## Crystals that contain oxygen: selection by mean nearest-neighbour distance

This section searches 16 crystals that contain oxygen for one with a mean nearest-neighbour distance of 2.0754 Å to within 0.0200 Å, calculating the mean nearest-neighbour distance of each candidate in turn with LDA in VASP.

The mean atomic mass of each candidate is already known:

```
candidate,structure,mean atomic mass (u)
Cs2Rb2WSeO6,P3,66.30
TaAgO3,R-3c,67.36
Sr3ZrHf2O9,P4/mmm,57.00
VMnO4,Cmcm,28.31
NaInW2O8,P2/c,52.79
Hf2VIrO8,Cmm2,60.68
Mn2FeAuO4,Pmmm,53.34
CuAgO,Cmme,62.47
Si2N2O,Cmc2_1,20.04
ScZnAlO4,Imma,28.76
HfTiO4,P-4m2,48.39
La2ScFeO6,P4/mmm,47.46
TiPbBi2O6,R3,76.90
Li2TaNbO6,C2/c,38.37
LuAuO2,P6_3/mmc,100.98
InBiO4,Cmcm,64.63
```

Earlier results for crystals that contain oxygen show that those with a higher mean atomic mass mostly have a larger mean nearest-neighbour distance. This guides the choice of candidates.

1. Li2TaNbO6 is taken first. Result: 1.9690 Å.
2. Below target, so the next choice is Mn2FeAuO4, with a higher mean atomic mass of 53.34 u. It yields 1.9812 Å.
3. Too low. Moving to a higher mean atomic mass, TaAgO3 (67.36 u) is calculated next and gives 2.0462 Å.
4. The straight line through the two latest results reaches the target near a mean atomic mass of 73.66 u. The nearest candidate left is TiPbBi2O6, at 76.90 u, which gives 2.0760 Å.

This meets the target within the tolerance, and the search among the crystals ends here.